# Search over biaxial strain in the (001) plane for a chosen band gap of LiInTeSe (I2_12_12_1)

This section looks for the biaxial strain in the (001) plane that gives LiInTeSe (I2_12_12_1) a band gap of 2.626 eV, within 0.002 eV. All runs use GLLB-SC in GPAW 26.7.0. The crystal structures had been relaxed with PBE before these calculations. Calculations are available only at -0.75, 0, +0.75 and +1.5 %.

The first run is at 0 %. It gives 2.575 eV.

This value is too low. One run does not show which way to go. A second run is therefore made at +0.75 %. It gives 2.620 eV.

The value moved toward the target but did not reach it. A run further on, at +1.5 %, gives 2.625 eV.

This value is close enough to the target. The search is complete.